Here the candidates are 14 crystals that contain cobalt, and the target is a density of 8.221 g/cm³ within 0.300 g/cm³. We compute it with r2SCAN in VASP 6.6.1 for one crystal at a time. The mean atomic mass is already known for every candidate and is listed below.

\begin{tabular}{lrr}
\hline
candidate & structure & mean atomic mass (u) \\
\hline
CoNiS3 & R-3 & 43 \\
CoNiPtSi6 & P3m1 & 53 \\
MnAlCo2 & Heusler & 50 \\
MnAlCo2 & P4\_2/mmc & 50 \\
CoNi3Si4 & Pmc2\_1 & 43 \\
Fe2Co2Pd & R3m & 67 \\
Al3Co2Ru & P4/mmm & 50 \\
CoPdPtSi3 & P4mm & 74 \\
CoPt2Si6 & Immm & 69 \\
CrFeCo2N4 & Cm & 35 \\
Ga2CoIr & P4/mmm & 98 \\
TaAlCoIr & P4mm & 115 \\
MnCrCo2Ge2 & P-3m1 & 62 \\
Al4CoRh2Ru & P4mm & 59 \\
\hline
\end{tabular}

For crystals that contain cobalt, earlier results suggest a simple rule: a higher mean atomic mass usually means a higher density. We let this rule steer the search. For Ga2CoIr, the first crystal we calculate, the density is 12.452 g/cm³. The value exceeds the target. Next is Al4CoRh2Ru, with a lower mean atomic mass, namely 59 u. The calculation gives 7.691 g/cm³. From the last two results, a linear estimate gives a mean atomic mass of about 63 u. Among the crystals not yet calculated, MnCrCo2Ge2 is closest with 62 u. Its result is 8.090 g/cm³. This is the crystal that meets the target of 8.221 g/cm³, so the search is complete.